Search among crystals that contain lanthanum for a target bulk modulus

The task is to find which of 9 crystals that contain lanthanum has a bulk modulus of 69.4 GPa, to within 3.0 GPa. The bulk modulus is calculated for one candidate at a time with PET-OMAD-S in UPET.

For each candidate, the volume per atom from previous calculations is tabulated below.

| candidate | structure | volume per atom (Å³) |
|---|---|---|
| LaOs2Si2 | I4/mmm | 17.6 |
| La2ZnPd2Sn | Pc | 23.0 |
| LaAg3Si2 | P6/mmm | 18.9 |
| LaYNb2O8 | C2 | 13.0 |
| La2ZnNiS6 | R-3 | 19.1 |
| LaY | P4/mmm | 32.6 |
| La2O3 | R-3c | 18.0 |
| LaPb3S4 | Pm-3m | 25.7 |
| LiLaSi | P6_3/mmc | 21.8 |

The selection draws on earlier results for crystals that contain lanthanum, in which a larger volume per atom has mostly been accompanied by a lower bulk modulus.

1. We began with LaOs2Si2, which gives 137.9 GPa.
2. Being too high, this points towards a larger volume per atom. The candidate LaPb3S4, with a volume per atom of 25.7 Å³, gives 59.5 GPa.
3. From the last two results, a linear estimate puts the target at a volume per atom of roughly 24.7 Å³. Among those left, La2ZnPd2Sn is nearest with 23.0 Å³. It yielded 67.4 GPa.

This crystal meets the requirement, and no further candidates need checking.